Among 9 crystals that contain niobium, we look for one with a density of 6.52 g/cm³, within 0.20 g/cm³, calculating each candidate separately with RPBE in VASP. For every candidate, the mean atomic mass is known in advance and given below.

<table>
<tr><th>candidate</th><th>mean atomic mass (u)</th></tr>
<tr><td>Nb5W3C8 (I4/mmm)</td><td>70</td></tr>
<tr><td>NbN (zinc blende)</td><td>53</td></tr>
<tr><td>Nb4Ru2CN (P-3m1)</td><td>75</td></tr>
<tr><td>NbMoN2 (P-6m2)</td><td>54</td></tr>
<tr><td>NbW7C8 (Fm-3m)</td><td>92</td></tr>
<tr><td>TaNbP2 (P-6)</td><td>84</td></tr>
<tr><td>NbO2 (rutile)</td><td>42</td></tr>
<tr><td>Ta3NbV2N6 (P3)</td><td>68</td></tr>
<tr><td>NbB2 (P6/mmm)</td><td>38</td></tr>
</table>

Within crystals that contain niobium, those with a higher mean atomic mass have mostly shown a higher density in earlier results, and this guides the search.

First in line is Nb4Ru2CN, with a calculated value of 8.75 g/cm³.

The result lies above the target. The next candidate therefore has a lower mean atomic mass: NbMoN2, at 54 u, which gives 8.44 g/cm³.

Too high. A lower mean atomic mass should help, so NbO2 (42 u) comes next and yields 5.54 g/cm³.

To bring the value up, the search moves to a higher mean atomic mass. With 53 u, NbN is chosen, and it gives 6.48 g/cm³.

This crystal is the one that was looked for, and the search ends here.